Which of 10 crystals of space group P-62c has a volume per atom of 20.91 Å³, within 0.40 Å³? The volume per atom is computed one candidate at a time with PBE+U in VASP. For all candidates the mean atomic mass is known already:

```
candidate  mean atomic mass (u)
K3Fe2F9                   28.57
Sr3V2PbO9                 47.73
Gd3Si3Ge2                 87.66
BaBe2FeO4                 34.40
CsK2Mn2F9                 35.14
Sr3CaV2O9                 36.59
K3V2F9                    27.87
Eu3Si3Ge2                 85.67
CsK2Cr2F9                 34.72
Gd3Ge4Sn                 110.12
```

The choice uses a trend from earlier results for crystals of space group P-62c: where the mean atomic mass is higher, the volume per atom is mostly larger too.

The first candidate is CsK2Mn2F9, with a volume per atom of 17.70 Å³. Too low. A higher mean atomic mass should help, so the next candidate is Sr3V2PbO9, with a mean atomic mass of 47.73 u. It gives 15.02 Å³. That went against the rule of thumb: Sr3V2PbO9 is further from the target, so more than the mean atomic mass matters. As the value fell short of the target, Gd3Si3Ge2, whose mean atomic mass is higher at 87.66 u, was calculated next and gave 21.10 Å³. So this one matches 20.91 Å³, and the search ends here.